At what strain along [010] under uniaxial stress does the uniaxial stress of GeSnO4 (Cmmm) reach 2.793 GPa, within 0.700 GPa? Calculations with PET-MAD-S 1.6 in UPET 0.3.1 answer this. Each run must use one of the listed settings. These are -1.5, -0.75, +0.75 and +1.5 %.

We start at −1.5 %. The result is −6.938 GPa. We know that more stretching needs more tensile stress. The current value is too low. This points to −0.75 % as the next setting. The result is −3.389 GPa. The linear estimate from the last two runs is +0.56 %. Nearest to that is +0.75 %, which gives 3.136 GPa. That is close enough to 2.793 GPa. The search stops after three runs.